## The electron affinity of Si (P6_3/mmc) as a function of thickness of a hydrogen-capped film with (0001) faces

The question here: at what thickness of a hydrogen-capped film with (0001) faces does the electron affinity of Si (P6_3/mmc) reach 3.240 eV, within 0.020 eV? We answer it with HSE06@PBE calculations in GPAW 26.7.0. The crystal structures had been relaxed beforehand, using PBEsol. In this set of calculations, runs are possible at 6.3, 9.5, 12.6 and 15.8 Å and nowhere in between.

A first run at 12.6 Å comes out at 3.536 eV. The value is too high, and one run alone does not show the direction, so we add a run at 6.3 Å. Result: 3.250 eV. That is within the tolerance, so the search ends here after two runs.